The question here is at which biaxial strain in the (010) plane the density of AlGaAsP (Pmm2) reaches 3.970 g/cm³, within 0.010 g/cm³. We answer it with r2SCAN calculations in the unnamed plane-wave code. Runs can be done at -2.4, -1.2, 0, +1.2 and +2.4 %, but not at any setting in between or beyond.

The first run, at −2.4 %, gives 4.035 g/cm³.

So far the value is too high. Since stretching a crystal usually lowers its density, the next setting to try is −1.2 %, which gives 3.968 g/cm³.

That is close enough to the target of 3.970 g/cm³, so the search ends after two runs.